Exercise: at which biaxial strain in the (0001) plane does the mean nearest-neighbour distance of ZnCoO2 (P3m1) reach 1.988 Å, within 0.001 Å? Calculations with PBE in Quantum ESPRESSO answer this. The available settings are limited to -0.75, 0, +0.75 and +1.5 %.

A first run at +1.5 % yields 1.993 Å. So far the result is too high, and stretching a crystal usually moves its atoms apart. This points to 0 %, which gives 1.983 Å.

The last two runs, joined by a straight line, meet the target at about +0.75 %. At +0.75 %, the nearest setting, the result is 1.988 Å. This matches 1.988 Å within the tolerance, which ends the search.